The task is to find, among 14 crystals of space group P3m1, a crystal with a Debye temperature of 708 K, within 20 K. We calculate the Debye temperature for one candidate after another, with PBEsol in VASP 6.6.1.

We already know the mean atomic mass of each crystal, and the table gives these values.

```json
[
  {"candidate": "Zn3Te2Se", "mean atomic mass (u)": 88.39},
  {"candidate": "TiSi2C3", "mean atomic mass (u)": 23.34},
  {"candidate": "Al2GaAs3", "mean atomic mass (u)": 58.08},
  {"candidate": "NbW2CN2", "mean atomic mass (u)": 83.44},
  {"candidate": "AlGa2Sb3", "mean atomic mass (u)": 88.62},
  {"candidate": "Cd4SiGeO8", "mean atomic mass (u)": 48.45},
  {"candidate": "MgCdSe2", "mean atomic mass (u)": 73.66},
  {"candidate": "BaGaSiH", "mean atomic mass (u)": 59.04},
  {"candidate": "AlInAsP", "mean atomic mass (u)": 61.92},
  {"candidate": "ScAlO3", "mean atomic mass (u)": 23.99},
  {"candidate": "MgCdHgSe3", "mean atomic mass (u)": 95.70},
  {"candidate": "TaMoN2", "mean atomic mass (u)": 76.23},
  {"candidate": "Al6Sb3As2P", "mean atomic mass (u)": 59.00},
  {"candidate": "Al3GaIn2N6", "mean atomic mass (u)": 38.70}
]
```

For crystals of space group P3m1, earlier results suggest a simple trend: the mean atomic mass and the Debye temperature tend to move in opposite directions, so a higher mean atomic mass mostly means a lower Debye temperature. We let this trend guide the search. We begin with AlGa2Sb3, which gives 263 K. Since the value is too low, the next candidate should have a lower mean atomic mass. We take TiSi2C3, with 23.34 u, which gives 721 K. The result lies within the tolerance, which makes this the crystal sought. No further candidates need to be checked.